# Ti4Si3Ge (Fmmm): adjusting strain along [001] under uniaxial stress to reach a chosen transverse strain

We want to find the strain along [001] under uniaxial stress at which the transverse strain of Ti4Si3Ge (Fmmm) reaches -0.26 %, within 0.06 %. To answer this, we run calculations with MACE-MPA-0 in MACE. For this question, the available settings are -2.4, -1.2, +1.2 and +2.4 %, and we cannot compute any values in between.

The search starts at -1.2 %, where the result is 0.33 %.

The current value is too high, and a crystal that is stretched in one direction usually shrinks across it. The next setting is therefore +1.2 %. It returns -0.28 %. Since the value is within the tolerance, the search ends.